For Sr2TiSnO6 (P4/mmm), the pressure giving a lattice parameter c of 3.9452 Å, within 0.0030 Å, is located through PBEsol calculations in GPAW 26.7.0. Calculations can be set up at 0, 3, 6 and 9 GPa and at no other settings.

At 0 GPa, the result is 3.9892 Å. The current value is too high, and pressure usually shortens the lattice parameters. The search therefore moves to 3 GPa. The result there is 3.9663 Å.

A straight-line estimate gives about 5.8 GPa. The nearest setting, 6 GPa, yields 3.9451 Å. With this result inside the tolerance, the search ends. It took three runs.